evGW0@r2SCAN calculations in VASP 6.6.1 are used to find at which pressure the minimum direct gap of La2ScInO6 (P2_1/c) equals 6.6 eV, within 0.1 eV. The crystal structures had been relaxed with HSE06 before these calculations. The accessible settings are limited to 0, 3, 6 and 9 GPa, and no intermediate values can be run.

The search starts at 0 GPa, which gives 5.7 eV. Because the opening run used the extreme setting and fell short of the target, the remaining options all lie on one side of it. Next in line is 6 GPa, with a result of 6.3 eV. A straight line through the last two runs reaches the target at about 9.0 GPa. The nearest available setting is 9 GPa, which gives 6.6 eV. Here the result falls within the tolerance, which concludes the search.